This report tracks a search: we vary the biaxial strain in the (001) plane for CuSbSe2 (Pnma) until its minimum direct gap reaches 0.71 eV within 0.02 eV, calculating with r2SCAN in GPAW 26.7.0. We restrict the search to -1.5, 0, +1.5 and +3 %, since the setup allows runs at these settings only.

The first result is 0.77 eV, at 0 %. Too high so far. To learn which way to go, we add a run at −1.5 %, which gives 0.83 eV.

Drawing a straight line through the last two results, we expect the target at about +1.5 %. The closest setting we can use is +1.5 %, which gives 0.66 eV. Neither 0 % nor +1.5 % reaches the tolerance, although 0.71 eV lies between their results. The search therefore stops with +1.5 % as the nearest setting, giving 0.66 eV, and estimates by a straight line that the target falls at about +0.8 %.